### Finding the biaxial strain in the (10-10) plane that gives CdSnO3 (R-3) a desired minimum direct gap

The question addressed here is at which biaxial strain in the (10-10) plane the minimum direct gap of CdSnO3 (R-3) reaches 1.00 eV, within 0.01 eV, and it is answered by PBEsol calculations in Quantum ESPRESSO. Calculations are available only at 0, +1, +2 and +3 %, so the answer can be given only in terms of these settings.

The search begins at 0 %, where the calculation yields 1.16 eV. The opening run used a setting at the limit of the range, and its value turned out to be too high. This left only one side of the range open, so the search moved on to +2 %, where the value was 1.00 eV. With this value inside the tolerance, the search is complete, having taken two runs in total.